Aim: find the pressure at which CaF2 (fluorite) has an effective hole mass of 1.749 mₑ, within 0.020 mₑ. Method: LDA, run in Elk. Relaxation of the structures was done first, with PBEsol. The available settings are 0, 5, 10 and 20 GPa, and no others.

A first run is made at 0 GPa. It gives 1.944 mₑ. The first run used the setting at one end of the range, and its value was too high. Only settings on one side remain, so 10 GPa is next. It gives 1.741 mₑ. The result is within the tolerance. The search is complete after two runs.